The task is to find which of 10 films that contain sulfur reaches an ionisation energy of 4.82 eV ±0.07 eV. Candidates are run one by one with PBE in CP2K 2026.2.

Previous calculations provide the mean nearest-neighbour distance for each candidate, listed below.

| candidate | crystal structure | film | mean nearest-neighbour distance (Å) |
|---|---|---|---|
| Al2Rh4S9(0001) | – | 8 Å, Al at the surface | 2.3331 |
| Cd2SeS(11-20) | R3m | 6.4 Å | 2.5507 |
| HfSnS4(110) | Imma | 5.2 Å | 2.4234 |
| CoSbS(100) | Pmn2_1 | 3.6 Å | 2.2741 |
| Pb3Se2S(001) | Immm | 19.6 Å | 2.9625 |
| BaS(110) | rock salt | 6.7 Å | 3.1670 |
| Zr3S2O4(100) | – | 7 Å, S at the surface | 2.1488 |
| Pb6SeS5(100) | C2/m | 12.8 Å | 2.8092 |
| K3Ca3C3S2O7F3(11-20) | – | 8 Å, S at the surface | 1.8101 |
| Ca3Se2S(11-20) | P-6m2 | 8.2 Å | 2.8020 |

For films that contain sulfur, previous calculations show mean nearest-neighbour distance and ionisation energy mostly moving in opposite directions: a larger mean nearest-neighbour distance, a lower ionisation energy. The choice follows from that. I started with Pb6SeS5(100). Its ionisation energy comes out as 4.45 eV. Too low. A smaller mean nearest-neighbour distance should help, so the next candidate is Cd2SeS(11-20), with a mean nearest-neighbour distance of 2.5507 Å. It gives 5.80 eV. A linear estimate from the last two points gives a mean nearest-neighbour distance of about 2.7384 Å. Ca3Se2S(11-20) (2.8020 Å) is nearest and gives 4.81 eV. It matches 4.82 eV, which ends the search after three runs.